Which of 13 films with (11-20) faces reaches a surface energy of 0.54 J/m², within 0.10 J/m²? We compute candidates one by one using PET-MAD-S 1.6 in UPET.

The table lists the mean nearest-neighbour distance of every candidate, taken from earlier calculations.

```
candidate,crystal structure,film,mean nearest-neighbour distance (Å)
CaCdF4(11-20),R-3m,7.6 Å,2.266
MoC(11-20),WC type,10.2 Å,2.126
GeTe(11-20),R3m,10.5 Å,2.717
ScTlSe2(11-20),R-3m,5.9 Å,2.760
TaMoCN(11-20),P-6m2,7.3 Å,2.064
NaInSe2(11-20),R-3m,7.9 Å,2.686
In2SbAs(11-20),R3m,4.5 Å,2.650
Cd3HgTe3Se(11-20),R3m,11.3 Å,2.740
Ti2CN(11-20),R-3m,4.5 Å,2.081
Pb2TeS(11-20),R-3m,4.4 Å,2.796
ZnSiBi2(11-20),R3m,4.5 Å,2.615
AlGa2In2As5(11-20),R3m,8.4 Å,2.490
NbMoN2(11-20),P-6m2,5.9 Å,2.071
```

Within films with (11-20) faces, earlier results show that a larger mean nearest-neighbour distance mostly means a lower surface energy. The search relies on this rule for these crystals only.

First candidate: TaMoCN(11-20). Its surface energy comes out at 2.75 J/m². We need a lower value and turn to In2SbAs(11-20), with a larger mean nearest-neighbour distance of 2.650 Å. It returns 0.42 J/m². A straight line through the last two results puts the target at a mean nearest-neighbour distance of about 2.620 Å. Of the candidates left, ZnSiBi2(11-20) comes nearest (2.615 Å) and gives 0.37 J/m². This does not fit the rule of thumb: ZnSiBi2(11-20) lands further from the target. Other things besides the mean nearest-neighbour distance matter, so we keep searching. We need a higher value and turn to CaCdF4(11-20), with a smaller mean nearest-neighbour distance of 2.266 Å. It returns 0.71 J/m². We fit a straight line to the last two results and find a mean nearest-neighbour distance of about 2.441 Å. Among the rest, AlGa2In2As5(11-20) (2.490 Å) is nearest. It gives 0.61 J/m². This is the crystal we want, and the search ends.